Finding the share of W replaced by Mo that gives WO3 (P6/mmm) a chosen density

This section looks for the share of W replaced by Mo at which the density of WO3 (P6/mmm) comes to 4.7 g/cm³ (to within 0.1 g/cm³). The calculations use PBE in SIESTA 5.4.2. Runs are possible at 0, 33.3, 66.7 and 100 % and at no other settings.

The search starts at 100 %. The result there is 3.9 g/cm³. With the first run already at an end of the range and its value too low, there was just one direction left to go. Moving that way to 66.7 % gave 4.7 g/cm³. The result falls within the tolerance, so no further runs are needed. In all, two runs were made.